# Finding the pressure for a set mean nearest-neighbour distance in SiGeO4 (Fmmm)

Runs with PET-OMat-S+D3(BJ) in UPET determine the pressure at which SiGeO4 (Fmmm) has a mean nearest-neighbour distance of 1.6368 Å, within 0.0030 Å. Runs are possible at 0, 4, 8, 12 and 16 GPa only.

A first run at 0 GPa returns 1.6518 Å. So far the result is too high, and pressure usually brings the atoms closer together. The next run therefore uses 4 GPa and yields 1.6359 Å. This meets the target of 1.6368 Å within the tolerance, so no further run follows.